Determination of the pressure at which ScGa3N4 (P-6m2) attains a target minimum direct gap

The pressure at which the minimum direct gap of ScGa3N4 (P-6m2) reaches 0.848 eV, within 0.010 eV, was sought by calculations at the PBE level with VASP. Calculations can be performed only at the following settings: 0, 1.5, 3, 4.5 and 6 GPa.

The first run, at 4.5 GPa, gave 1.062 eV. The first value lies above the target. To establish which way to proceed, a second run was carried out at 6 GPa. The result was 1.128 eV. A straight line through the last two runs reaches the target at about −0.4 GPa. The nearest available setting, 0 GPa, was used next and gave 0.845 eV. The tolerance is met, and the search is concluded with three runs in total.